The question addressed here is at which biaxial strain in the (001) plane the maximum zone-centre phonon frequency without LO shift of LiGa2Pd (Heusler) reaches 366 cm⁻¹, within 1 cm⁻¹, and it is answered by PET-MAD-S 1.6 calculations in UPET. Calculations are available only at 0, +0.8, +1.6 and +2.4 %, so the answer can be given only in terms of these settings.

The first run, at +1.6 %, gives 362 cm⁻¹. This is too low, and a single run does not show in which direction the setting should move, so a second run is made at +0.8 %, giving 358 cm⁻¹. The last two runs, joined by a straight line, suggest that the target lies at about +2.40 %. The next run therefore uses +2.4 %, the nearest setting available, and gives 366 cm⁻¹. No further calculation is required, as this result already lies within the tolerance.